**The thickness of a film with (11-20) faces at which Ga2InSbAs2 (P3m1) reaches a chosen ionisation energy**

Using PBE+D3 in GPAW, we calculate the ionisation energy of Ga2InSbAs2 (P3m1) at several values of the thickness of a film with (11-20) faces until it reaches 4.85 eV, within 0.02 eV. Before these calculations, the structures were relaxed with PBE, which is not the method used for the values themselves. Calculations are available only at 4.3, 6.4, 8.6 and 10.7 Å, so the answer has to be chosen from among these settings.

A first calculation at 6.4 Å yields 4.89 eV. The value is above the target, but one run alone does not show the direction, so we try 10.7 Å next and obtain 4.79 eV.

The target falls between what 6.4 Å and 10.7 Å gave, so 8.6 Å comes next and gives 4.84 eV. Since this lies within the tolerance of the target value, we stop here, having made three runs in total.